**The band gap of crystals that contain gallium and a search for a chosen value**

Here we search 9 crystals that contain gallium for one whose band gap comes to 2.374 eV within 0.100 eV. Calculations with PBEsol in Quantum ESPRESSO 7.5 are run for one candidate at a time. We begin with what earlier calculations tell us: the formation energy of every candidate, shown in the table below.

```
candidate   structure  formation energy (eV/atom)
CsGaSeO          Pmm2                       −1.09
GaInSn2O6          R3                       −1.53
AlGaBi2O6          R3                       −1.86
Al2GaBiO6          Pm                       −2.19
GaB2Sb3            Cc                        0.29
AlGaCu2O4        P2/m                       −1.74
Al2Ga2CO4          Cc                       −1.85
ZnGa2SiO6      P4/mmm                       −1.10
Al4Ga4SbN7         Pm                       −0.74
```

A useful guide here comes from earlier results for crystals that contain gallium. In these, a higher formation energy is mostly found together with a smaller band gap, and we chose candidates accordingly.

We start with CsGaSeO. Its band gap is 0.000 eV. The result is below the target. Following the rule of thumb, we turn to a lower formation energy and try Al2GaBiO6 (−2.19 eV/atom), which gives 2.339 eV. So this is the crystal that was sought, and the search ends at this point.